This search looks for the biaxial strain in the (001) plane giving ScZn2CuSe4 (I-42m) a mean nearest-neighbour distance of 2.453 Å, with a tolerance of 0.001 Å. Each run is an optB86b-vdW calculation in VASP 6.6.1. For reference, the available settings are -3, -2, -1 and 0 %, and no others.

At 0 % the calculation returns 2.461 Å. Current result too high. Physically, stretching a crystal usually moves its atoms apart. That points towards -1 %, which returns 2.459 Å. The last step went the right way but not far enough, so the next run is at -3 %, further on. It gives 2.453 Å. This meets the target of 2.453 Å to within the tolerance, and the search ends.